Our aim was to find a candidate among 8 crystals that contain manganese with a maximum atomic spin moment within 0.1 μB of 1.5 μB. The calculations were done one crystal at a time in Quantum ESPRESSO 7.5 with PBE. Earlier calculations give us the mean nearest-neighbour distance of each candidate, listed in the following table.

<table>
<tr><th>candidate</th><th>structure</th><th>mean nearest-neighbour distance (Å)</th></tr>
<tr><td>Mn2FePt9</td><td>P4/mmm</td><td>2.7594</td></tr>
<tr><td>MnFeNi5Pt</td><td>Pmmm</td><td>2.5127</td></tr>
<tr><td>Mn2CdSb</td><td>P-6m2</td><td>2.7566</td></tr>
<tr><td>Mn2GaFeC</td><td>P4/mmm</td><td>2.0513</td></tr>
<tr><td>MnCoPdPt</td><td>Pmm2</td><td>2.6683</td></tr>
<tr><td>BaSrMnSnO6</td><td>P3m1</td><td>2.1064</td></tr>
<tr><td>MnFe2Co</td><td>Pmmm</td><td>2.4546</td></tr>
<tr><td>MnNi4Cu3</td><td>I4/mmm</td><td>2.5194</td></tr>
</table>

Earlier results for crystals that contain manganese show that those with a larger mean nearest-neighbour distance mostly have a larger maximum atomic spin moment. We used this to guide which candidate to try.

We started with Mn2FePt9, which gives 3.8 μB. The result is too high. Mn2GaFeC, with a mean nearest-neighbour distance of 2.0513 Å, is a candidate with a smaller mean nearest-neighbour distance, and it gives 1.4 μB. This crystal fits the target of 1.5 μB, and the search ends after two runs.